Density of HfTa3C4 (Pm-3m) as a function of biaxial strain in the (111) plane

The target is a density of 13.88 g/cm³ for HfTa3C4 (Pm-3m), within 0.02 g/cm³. The setting to vary is the biaxial strain in the (111) plane. Each run uses SevenNet-0 in SevenNet 0.13.0. The choice of setting is limited to 0, +1, +2 and +3 %.

First run: +1 %. Result: 13.76 g/cm³.

The value so far is too low. We know that stretching a crystal usually lowers its density. So the next setting is 0 %. It gives 13.88 g/cm³.

That is close enough. The search took two runs.